Sought: a crystal, out of 10 crystals that contain bismuth, whose minimum direct gap is within 0.08 eV of 0.32 eV. Method: LDA. Program: VASP. One candidate per run.

Earlier calculations give the following values of the mean nearest-neighbour distance for the candidates.

```
candidate          mean nearest-neighbour distance (Å)
Bi2S3 (R-3m)                                     2.764
AgBiO2 (R-3m)                                    2.096
MgTiBi2O6 (R3)                                   2.020
Li2Bi2Se3S (Imm2)                                2.734
CuBiSeO (P4/nmm)                                 2.383
Al2BiSb (R3m)                                    2.675
AgBiAsCl (R3m)                                   2.713
TaPb2BiO6 (Fm-3m)                                2.197
Ba2TaBiO6 (Fm-3m)                                2.211
TaPb2BiO6 (R-3)                                  2.126
```

Trend for crystals that contain bismuth from earlier results: larger mean nearest-neighbour distance, mostly smaller minimum direct gap. The search follows this trend. The first candidate is Al2BiSb. Its minimum direct gap comes out as 0.48 eV. The result is too high. Li2Bi2Se3S, with a larger mean nearest-neighbour distance of 2.734 Å, follows and gives 0.62 eV. For Li2Bi2Se3S the value departs from the target despite its mean nearest-neighbour distance. Factors other than mean nearest-neighbour distance play a role, and the search goes on. Since the result exceeds the target, the search turns to Bi2S3, whose mean nearest-neighbour distance is larger, at 2.764 Å. Its result is 0.31 eV. This meets the target within the tolerance, and the search among the crystals ends here.